At what biaxial strain in the (0001) plane does LiTaO3 (R3c) reach a birefringence of 0.038, to within 0.004? Calculations with PBE in VASP can settle this. Only the following settings are available for the runs: -2.4, -1.2, 0, +1.2 and +2.4 %.

A first calculation at 0 % comes out at 0.022. Too low, but a single run doesn't show the trend. A second run at +2.4 % gives -0.017. Fitting a straight line to the last two runs suggests −1.0 %. The closest setting on offer is −1.2 %, and the result is 0.039. The result is within the tolerance around the target, which ends the search after three runs.